Candidates come from a set of 13 crystals of space group F-43m that contain oxygen, and PBE calculations in FLEUR give the band gap of each in turn until one reaches 1.9 eV, within 0.1 eV. The following table gives the mean atomic mass of the candidates, known before the search.

```json
[
  {"candidate": "SrLaNbZnO6", "mean atomic mass (u)": 48.1},
  {"candidate": "BaSrTiSnO6", "mean atomic mass (u)": 48.8},
  {"candidate": "SrLaTaZnO6", "mean atomic mass (u)": 56.9},
  {"candidate": "SrLaZnSbO6", "mean atomic mass (u)": 51.0},
  {"candidate": "BaSrMgWO6", "mean atomic mass (u)": 52.9},
  {"candidate": "BaSrZrHfO6", "mean atomic mass (u)": 59.1},
  {"candidate": "ZnIn4CdO8", "mean atomic mass (u)": 54.6},
  {"candidate": "MgZnGa4O8", "mean atomic mass (u)": 35.5},
  {"candidate": "CaMgRh4O8", "mean atomic mass (u)": 43.1},
  {"candidate": "NaLiTi4O8", "mean atomic mass (u)": 25.0},
  {"candidate": "MgMn4O8", "mean atomic mass (u)": 28.6},
  {"candidate": "BaNaTiBiO6", "mean atomic mass (u)": 51.3},
  {"candidate": "MgCdCo4O8", "mean atomic mass (u)": 35.7}
]
```

For crystals of space group F-43m that contain oxygen, earlier results indicate that the mean atomic mass and the band gap mostly rise together. The search therefore picks candidates by their mean atomic mass. The search begins with ZnIn4CdO8. Its band gap comes out at 1.0 eV. The result lies below the target. We move to a higher mean atomic mass and take BaSrZrHfO6 (59.1 u), which yields 3.4 eV. A linear estimate from the last two results points to a mean atomic mass near 56.3 u. The closest remaining candidate is SrLaTaZnO6, at 56.9 u, and it yields 2.7 eV. After three runs, the search stops without a crystal that meets the target of 1.9 eV. The trend in the results and the guiding rule point to mean atomic mass between 54.6 u and 56.9 u. No remaining candidate lies in that interval. SrLaTaZnO6 comes closest, with 2.7 eV.